This search asks which number of layers gives HfSeS (P3m1) a band gap of 0.606 eV, with a tolerance of 0.009 eV. The answer comes from a series of calculations with PBE+D3(BJ) in GPAW. Only 1, 2, 3 and 5 layers are available as settings for the runs, and any answer must be chosen from among them.

At 5 layers, the starting point of the search, the result is 0.549 eV.

Since the first run sat at the edge of the available settings and its value was too low, all remaining candidates lie on one side. Of these, 3 layers comes next, and it gives 0.604 eV.

The result lies within the tolerance, which means the search is finished. Reaching 0.606 eV took two runs.